Target: a band gap of 0.760 eV for AlGaAg2O4 (P-6m2), within 0.010 eV. Variable: biaxial strain in the (10-10) plane. Method: PBE in Quantum ESPRESSO. Runs are available only at -1.6, -0.8, 0, +0.8 and +1.6 %.

The first run, at +0.8 %, gives 0.835 eV. The result exceeds the target, but one point does not fix the direction. Second run at 0 %: 0.908 eV. By a linear estimate the target lies at about +1.62 %. The next run is at the nearest available setting, +1.6 %: 0.765 eV. This is within tolerance. The search ends.